Search among crystals of three elements for a given c-axis phonon-limited resistivity at 300 K

Task: find which of 12 crystals of three elements has a c-axis phonon-limited resistivity at 300 K of 36.3 μΩ cm, within 3.0 μΩ cm. The c-axis phonon-limited resistivity at 300 K is calculated for one candidate at a time with PBEsol in the unnamed code. The following Drude plasma energies come from earlier calculations on the candidates.

```
candidate  structure  Drude plasma energy (eV)
YAl2Si2        P-3m1                     4.680
TiAl2Ni       P4/mmm                     4.309
Hf2CO           R-3m                     6.047
WMoC          I4_1md                     4.839
LaCd2Ge2       P-3m1                     4.669
ZrTaSi        P4/nmm                     4.146
AlCuIr          P3m1                     5.614
MgNbPt2       P4/mmm                     5.530
TiWC2          P-6m2                     3.956
Zr2CN           R-3m                     6.474
WMoC             R3m                     6.247
NbMoSi4       P4/mmm                     3.641
```

Among crystals of three elements, earlier results show that a higher Drude plasma energy mostly goes with a lower c-axis phonon-limited resistivity at 300 K. This guides the choice of candidates.

Starting with WMoC (I4_1md), the result is 24.1 μΩ cm. The result lies below the target, so the search moves to a lower Drude plasma energy. LaCd2Ge2, at 4.669 eV, gives 18.8 μΩ cm. The step to LaCd2Ge2 led away from the target, which shows that Drude plasma energy is only a rough guide. The search proceeds. Next, with a lower Drude plasma energy: ZrTaSi (4.146 eV), giving 35.7 μΩ cm. This crystal is the one sought, and the search ends.